I wanted to know at which biaxial strain in the (111) plane the density of MnNi3 (Cu3Au type) reaches 8.45 g/cm³, within 0.01 g/cm³. I answered this with calculations using MEAM in LAMMPS. I can only run the calculation at the following settings: -1, -0.5, 0, +0.5 and +1 %.

At 0 %, the first run gives 8.50 g/cm³. The current value is too high. From physics, stretching a crystal usually lowers its density. The next setting is therefore +0.5 %, and there the value is 8.44 g/cm³. I accepted this value, since it lies within the tolerance, and made no further runs.